For CoGe (P2_13), the question is which pressure gives a volume per atom of 11.84 Å³ within 0.06 Å³. Each run is an r2SCAN calculation in GPAW. The entries for this crystal cover 0, 5, 10, 15 and 20 GPa and no other settings.

A first calculation at 0 GPa yields 12.02 Å³. The value so far is too high. Since pressure lowers the volume per atom, the next run uses 5 GPa, which gives 11.71 Å³. No available setting meets the target. The neighbouring settings 0 GPa and 5 GPa bracket 11.84 Å³, yet both results fall outside the tolerance. Setting 5 GPa comes closest with 11.71 Å³, and linear interpolation places the target near 2.9 GPa.